The question addressed was which of 12 crystals of space group Cm would have a Young's modulus of 44.0 GPa with a tolerance of 4.0 GPa. Calculations with PET-MAD-S 1.6 in UPET 0.3.1 were performed on one candidate at a time.

For each candidate, the volume per atom obtained in earlier calculations is listed in the table that follows.

| candidate | volume per atom (Å³) |
|---|---|
| AlGa4SbP4 | 21.776 |
| Al3GaInSb5 | 30.404 |
| Ag3Te2C3SN3 | 27.138 |
| Ga7AsP6 | 20.562 |
| Ge5Te4S | 26.695 |
| CuAgSnSe3 | 25.496 |
| ZnCd2Te3 | 32.854 |
| Ag2SbPS6 | 23.664 |
| Al12Sb3As8P | 24.245 |
| In2BAsP2 | 20.907 |
| In7As3P4 | 26.836 |
| Al5InAs3P3 | 22.526 |

For crystals of space group Cm, previous results indicated that the volume per atom and the Young's modulus mostly moved in opposite directions, those with a larger volume per atom having a lower Young's modulus. This informed the selection. The first calculation, for In2BAsP2, yielded 109.2 GPa. To lower the result, a candidate with a larger volume per atom was selected, namely In7As3P4 (26.836 Å³). It gave 71.6 GPa. A straight line through the last two results put the target at a volume per atom of about 31.188 Å³. Of the candidates left, Al3GaInSb5 came nearest, at 30.404 Å³, and it gave 64.9 GPa. The value lay above the target, so the search moved to a larger volume per atom. For ZnCd2Te3, with 32.854 Å³, the calculation gave 41.6 GPa. The target was met by ZnCd2Te3, with a value of 41.6 GPa, after four runs.